For GaMo4Se8 (F-43m), the task is to find the biaxial strain in the (111) plane at which the volume per atom comes to 21.07 Å³, give or take 0.03 Å³. The runs were done with PET-OMat-S in UPET 0.3.1. Since the calculations can only be done at -0.5, 0, +0.5 and +1 %, the question really comes down to which of these settings gets closest.

Starting at +1 %, the value is 21.16 Å³.
The current result is too high, and stretching a crystal usually gives it more volume. Putting those two together, the next setting to try was 0 %. It gave 20.88 Å³.
A straight line through the last two runs reaches the target at about +0.68 %. The nearest setting available is +0.5 %, which gives 21.02 Å³.
Neither +0.5 % nor +1 % gives a value within the tolerance, although the target of 21.07 Å³ lies between their results and they are adjacent settings. The closest is +0.5 %, with 21.02 Å³. A linear estimate places the target at about +0.68 %.